### Searching crystals of space group P6_3/mmc for a target minimum direct gap

Target: a minimum direct gap of 4.9 eV ± 0.1 eV, among 11 crystals of space group P6_3/mmc. Each minimum direct gap is calculated individually with HSE06 in VASP 6.6.1. The crystal structures were relaxed beforehand with PBE.

For all candidates, the mean atomic mass is known in advance:

| candidate | mean atomic mass (u) |
|---|---|
| MgO | 20.15 |
| SrAgAs | 90.14 |
| Na2S | 26.01 |
| NaLiTe2 | 71.28 |
| CuInS2 | 60.62 |
| CsLiTe2 | 98.76 |
| Na2O | 20.66 |
| AlInO3 | 37.96 |
| KLiTe2 | 75.31 |
| RbLiTe2 | 86.90 |
| GaInO3 | 46.51 |

Previous results for crystals of space group P6_3/mmc show mean atomic mass and minimum direct gap moving in opposite directions in most cases, with a higher mean atomic mass usually paired with a smaller minimum direct gap. This guides the selection. For AlInO3, the first candidate, the calculated minimum direct gap is 4.1 eV. Since the value is too low, we choose Na2O, whose mean atomic mass is lower at 20.66 u. The result is 2.9 eV. Contrary to the rule of thumb, Na2O moved the result away from the target. The mean atomic mass alone does not decide. Since the value is too low, we choose MgO, whose mean atomic mass is lower at 20.15 u. The result is 4.9 eV. This crystal meets the target of 4.9 eV within tolerance, so the search stops.